Finding the biaxial strain in the (0001) plane that gives Sn3Se5S (R3) the minimum direct gap we want

We want the biaxial strain in the (0001) plane at which the minimum direct gap of Sn3Se5S (R3) reaches 0.738 eV, within 0.004 eV, and we find it with PBE+D3(BJ) calculations in VASP. The settings we can actually compute are -1.5, -0.75, 0, +0.75 and +1.5 %, and that is the full list.

The first run, at 0 %, gives 0.750 eV. We need a lower value but can't tell the direction from one run, so we check -0.75 %. It gives 0.776 eV. We move away from the target with that step. So we turn around and try +1.5 %, which gives 0.556 eV. Now the target sits between the results at 0 % and +1.5 %, so we run +0.75 %, which lies between them, and get 0.740 eV. Close enough: the result sits within the tolerance, so the search ends here.